The aim here is to find the strain along [1-100] under uniaxial stress at which GaInAsN (P3m1) has a mean nearest-neighbour distance of 2.2490 Å, to within 0.0010 Å, using AM05 in SIESTA. The calculations are limited to a fixed set of settings, namely 0, +1.2, +2.4 and +3.6 %.

The first run, at 0 %, gives 2.2603 Å.

With the first run already at an end of the range and its value too high, there was just one direction left to go. Moving that way to +2.4 % gave 2.2488 Å.

This meets the tolerance, and the search ends here, having taken two runs in total.